## Density of states near the Fermi level of Zr2HfTiN2 (Amm2) as a function of thickness of a film with (010) faces

At which thickness of a film with (010) faces does the density of states near the Fermi level of Zr2HfTiN2 (Amm2) reach 0.751 states/eV per atom, within 0.007 states/eV per atom? We answer this with calculations using optB88-vdW in SIESTA 5.4.2. The structures used here are not relaxed with the same method. They were relaxed earlier with PBEsol. Runs can be done at 3.8, 7.6, 11.4 and 15.2 Å, and at no other setting.

We start at 11.4 Å. The result is 0.819 states/eV per atom. Too high. A single run does not say which way to change the setting, so the next run is at 3.8 Å. It gives 0.901 states/eV per atom.

That step was in the wrong direction. A run at 15.2 Å, on the other side, gives 0.753 states/eV per atom. No further runs are needed, because this value is within the tolerance. In total, the search took three runs.